Goal: a lattice parameter c of 8.92 Å (tolerance 0.03 Å) for Al4CuPt3 (R3), by adjusting the share of Al replaced by Sn. Method: r2SCAN in the unnamed plane-wave code. My runs are restricted to a fixed set of settings, namely 0, 6.25, 12.5 and 25 %.

I started at 0 % and obtained 8.42 Å. Because the first result was too low at the extreme setting, only one side of the range is left to search. I took 12.5 % next and obtained 8.54 Å. The last step went the right way but not far enough, so I ran 25 % next. It gave 8.92 Å. The result lies within the tolerance of the target, so no further runs are needed.